# Setting the minimum direct gap of WO3 (P6/mmm) through the pressure

The pressure is sought at which the minimum direct gap of WO3 (P6/mmm) reaches 3.65 eV, within 0.01 eV. This is answered by calculations with PBE0@PBE in GPAW. Relaxation of the structures was done beforehand, with PBEsol. Available settings: 0, 5, 10, 15 and 20 GPa. No other settings can be run.

The search is started at 0 GPa. The result is 3.59 eV. Too low a value was returned by the first run. That run had been made at an extreme setting. For this reason the remaining candidates all lie on one side, and 10 GPa is taken next. The result is 3.70 eV.

A straight line through the last two runs reaches the target at about 5.5 GPa. The nearest available setting is 5 GPa. It gives 3.65 eV. The target of 3.65 eV is therefore reached within the tolerance. The search stops here.